### Screening of crystals that contain tantalum for a chosen value of the formation energy

Among 13 crystals that contain tantalum, I look for a formation energy of −0.63 eV/atom within 0.07 eV/atom. Each candidate is calculated in turn with PET-OMAD-S in UPET. The table gives the volume per atom of every candidate, as obtained in earlier calculations.

| candidate | structure | volume per atom (Å³) |
|---|---|---|
| Ta3NbCN3 | Cm | 13.137 |
| Ta2NbP3 | P-6m2 | 15.476 |
| ZrTa3Si2Ge2 | Fmmm | 16.461 |
| Ta2WMo2 | C2/m | 16.221 |
| ZrTaNb2N4 | R-3m | 10.778 |
| Ta2Nb2CN | P3m1 | 13.467 |
| Ta3VW2N6 | Pmm2 | 10.136 |
| TaAsP | C2/m | 16.703 |
| Li2HfTa | Pmm2 | 18.529 |
| TiTaMo2 | P4/mmm | 15.836 |
| HfTi2TaNb2N6 | Pmm2 | 10.309 |
| HfTa2C3 | P2/m | 11.301 |
| MgTa3 | Pm-3n | 17.768 |

Since earlier results for crystals that contain tantalum mostly pair a larger volume per atom with a higher formation energy, I use the volume per atom to pick which candidate to try. I start with Ta3VW2N6, whose formation energy comes out as −1.05 eV/atom. The result falls short of the target. I therefore choose HfTa2C3, whose volume per atom is larger at 11.301 Å³, and obtain −0.83 eV/atom. The last two results, joined by a straight line, place the target at a volume per atom of roughly 12.360 Å³. I take Ta3NbCN3, whose volume per atom of 13.137 Å³ is closest, and obtain −0.67 eV/atom. The calculation for Ta3NbCN3 gives −0.67 eV/atom and thus meets the target. In total, I needed three runs.